The strain along [1-100] under uniaxial stress is sought at which the volume per atom of GePb2C (P6_3mc) comes to 26.045 Å³, to within 0.020 Å³. Runs use PBE with VASP 6.6.1. The answer is limited to the computed settings, which are 0, +1.2, +2.4 and +3.6 %.

At 0 %, the starting point, the result is 25.953 Å³.
So far the value is too low. It is known that stretching a crystal usually gives it more volume. Accordingly +2.4 % is tried next and yields 26.156 Å³.
By linear estimate from the last two runs, the target lies near +1.1 %. The run at +1.2 %, the closest setting available, gives 26.058 Å³.
This value is close enough to 26.045 Å³, so no further runs are needed. Total: three runs.